### Which of the films that contain phosphorus has the ionisation energy I was after

Which of 15 films that contain phosphorus has an ionisation energy of 2.73 eV, within 0.10 eV? I worked through them one at a time with PBE calculations in GPAW. Earlier calculations give the mean nearest-neighbour distance of each candidate, listed in the table below.

| candidate | crystal structure | film | mean nearest-neighbour distance (Å) |
|---|---|---|---|
| SrCuP(11-20) | P6_3/mmc | 4.1 Å | 2.48 |
| Al2AsP(11-20) | P3m1 | 6.0 Å | 2.38 |
| Na3PSe4(100) | P-42_1c | 18.4 Å | 2.52 |
| BaCd2P2(11-20) | P-3m1 | 4.5 Å | 2.69 |
| Al5AsP4(100) | I-4 | 8.8 Å | 2.37 |
| Rb6AsP(11-20) | P-6m2 | 6.1 Å | 3.46 |
| Al6SbAs4P(010) | Cm | 12.3 Å | 2.45 |
| ScAl2P3(11-20) | P-6m2 | 3.6 Å | 2.42 |
| Al2GaP3(100) | I-4m2 | 5.8 Å | 2.36 |
| ZnP2O6(001) | C2/c | 7.1 Å | 1.58 |
| Al3B2P5(100) | Imm2 | 7.2 Å | 2.11 |
| BP(10-10) | wurtzite | 5.5 Å | 1.88 |
| Ga2AsP(11-20) | R3m | 5.9 Å | 2.41 |
| In2AsP(11-20) | P3m1 | 4.3 Å | 2.54 |
| InP(110) | zinc blende | 16.8 Å | 2.56 |

I chose the next candidate using a trend from earlier results: for films that contain phosphorus, a larger mean nearest-neighbour distance mostly means a lower ionisation energy.

I started with In2AsP(11-20), which gives 5.43 eV. This is too high, so a crystal with a larger mean nearest-neighbour distance is next: Rb6AsP(11-20), with 3.46 Å. It gives 1.98 eV. That is too low. The next candidate has a smaller mean nearest-neighbour distance. It is BaCd2P2(11-20), at 2.69 Å, and it gives 3.99 eV. Going through my results again, the search rule says the crystal I want should have a mean nearest-neighbour distance somewhere from 2.69 Å to 3.46 Å. I checked the candidates I haven't run yet, and none of them lands there. The closest value I have is 1.98 eV, for Rb6AsP(11-20), so I'll leave the search at that.